This part of the report searches for the biaxial strain in the (001) plane that gives TiClO (Pmmn) a density of 3.350 g/cm³, within 0.008 g/cm³, based on calculations with rVV10 in VASP 6.6.1. Only the settings -3, -1.5, 0, +1.5 and +3 % were available for the runs.

The first run, at +1.5 %, gives 3.313 g/cm³.

Physics gives a clear hint here: stretching a crystal usually lowers its density. With the value too low, the next setting to try was 0 %, and it produced 3.355 g/cm³.

This meets the target of 3.350 g/cm³ within the tolerance, which brought the search to an end.

From interpolation between the runs, the setting that gives exactly 3.350 g/cm³ is about +0.18 %.